# Finding the pressure that gives BaSc2SnO6 (R32) a chosen change in volume per atom

At which pressure does the change in volume per atom of BaSc2SnO6 (R32) reach -6.752 %, within 0.400 %? We answer this with PBEsol calculations in VASP 6.6.1. We can run the calculation only at 4, 8, 12 and 16 GPa.

A first calculation at 16 GPa returns -9.754 %.

The search begins at one end of the available settings. The result lies below the target, which points the search inward. The run with 12 GPa follows and gives -7.801 %.

From a linear estimate through the last two points, the target lies at about 9.9 GPa. At 8 GPa, the closest available setting, the calculation gives -5.588 %.

The search ends without a setting inside the tolerance. The results for 8 GPa and 12 GPa, which are adjacent, bracket the target -6.752 %. Of these, 12 GPa comes closest and gives -7.801 %. Interpolating linearly between them yields about 10.1 GPa for the target.